Finding the biaxial strain in the (11-20) plane that gives Hf2S (P6_3/mmc) a chosen mean nearest-neighbour distance

For Hf2S (P6_3/mmc), the mean nearest-neighbour distance should reach 2.637 Å, within 0.002 Å. The task is to find the biaxial strain in the (11-20) plane at which this happens. Each run is a PBE calculation in VASP. Results can be computed for -0.75, 0, +0.75 and +1.5 %, but not for any other setting.

The first calculation is at 0 %. The result is 2.628 Å. So far the result is too low. Since stretching a crystal usually moves its atoms apart, the next setting should be +1.5 %. The run with +1.5 % gives 2.647 Å. A linear estimate from the last two runs puts the target near +0.71 %. The closest setting I can use is +0.75 %. The result there is 2.637 Å. This is within the tolerance. The search is complete.